Finding the wanted effective electron mass among crystals that contain caesium

Which of 14 crystals that contain caesium has an effective electron mass of 0.32 mₑ, within 0.02 mₑ? We calculate the effective electron mass for one candidate at a time with PBE+D3(BJ) in VASP.

Earlier calculations give the minimum direct gap for every candidate. These values are collected in the following table.

| candidate | structure | minimum direct gap (eV) |
|---|---|---|
| CsMgBr3 | P6_3/mmc | 4.190 |
| CsCaBr3 | P6_3/mmc | 4.211 |
| CsNaF2 | R-3m | 5.623 |
| CsSnBr3 | cubic perovskite | 0.473 |
| Cs2CaH2Cl2 | P4/mmm | 3.849 |
| Cs2Na2Br2O | I4/mmm | 0.967 |
| CsCdBr3 | P6_3/mmc | 2.871 |
| Cs2SiTe4 | P-1 | 1.253 |
| CsMgF3 | cubic perovskite | 6.872 |
| CsPbBr2Cl | P4/mmm | 1.534 |
| Cs2SnPbBr3Cl3 | Pm | 1.245 |
| CsCdBr3 | cubic perovskite | 1.135 |
| Cs2NaAlCl6 | Fm-3m | 4.112 |
| CsI | rock salt | 3.978 |

The search is guided by earlier results for crystals that contain caesium: where the minimum direct gap is larger, the effective electron mass is mostly larger too. The search begins with CsSnBr3, which gives 0.10 mₑ. We need a higher value and therefore a larger minimum direct gap. The next candidate, CsCdBr3 (P6_3/mmc) (2.871 eV), yields 0.33 mₑ. The search ends with this crystal, which meets the target after two runs.